**Searching crystals that contain vanadium for a chosen formation energy**

To find a formation energy of −1.97 eV/atom, within 0.08 eV/atom, among 14 crystals that contain vanadium, we evaluate the candidates one at a time with PBEsol in GPAW 26.7.0.

The following table reports the mean nearest-neighbour distance of each candidate as known from earlier calculations.

```
candidate,mean nearest-neighbour distance (Å)
VCo3Si3Ge (R3),2.31
V2FeCoNi6Pd6 (I-42m),2.56
TiVCd3Cu3 (P4mm),2.60
TaVC2 (R-3m),2.13
HfV (WC type),2.85
VMo3N4 (P-3m1),2.12
VSn2 (P6_422),2.85
Li3VS4 (P-43m),2.26
HfVN2 (P4/mmm),2.17
Ta3V2WC6 (P-6),2.08
BiVO4 (I4_1/a),1.84
VMnO3 (R32),1.97
Ta2NbV3C6 (P-6),2.04
Zr2VC3 (P-3m1),2.23
```

Earlier results for crystals that contain vanadium show that those with a larger mean nearest-neighbour distance mostly have a higher formation energy, and this guides the choice of the next candidate.

For the first candidate, HfVN2, the calculation gives −1.42 eV/atom.

The value lies above the target, and VMnO3, with a smaller mean nearest-neighbour distance of 1.97 Å, comes next. The calculation yields −1.92 eV/atom.

This meets the target of −1.97 eV/atom, so this crystal is the one sought.